For TiO2 (P4_2/mnm), the task is to find the pressure at which the lattice parameter c equals 2.962 Å to within 0.001 Å. The runs below are PBE calculations done in VASP 6.6.1. The set of allowed settings is limited to 0, 2.5, 5 and 7.5 GPa.

A first calculation at 0 GPa yields 2.968 Å.

To correct a value that is too high, we use the fact that pressure usually shortens the lattice parameters. This leads to 2.5 GPa, and the run gives 2.961 Å. This is within the tolerance, so the search ends after two runs.